In-plane stress of SiC (P6_3mc) as a function of biaxial strain in the (10-10) plane

This search seeks the biaxial strain in the (10-10) plane at which the in-plane stress of SiC (P6_3mc) equals 2.821 GPa within 0.500 GPa, computed with PBEsol in GPAW. Calculations are available only at -1, -0.5, +0.5 and +1 %.

At -1 %, the result is -5.663 GPa. The result so far is too low. Given that more stretching needs more tensile stress, +0.5 % is run next and yields 2.701 GPa. This is within tolerance, and the search ends.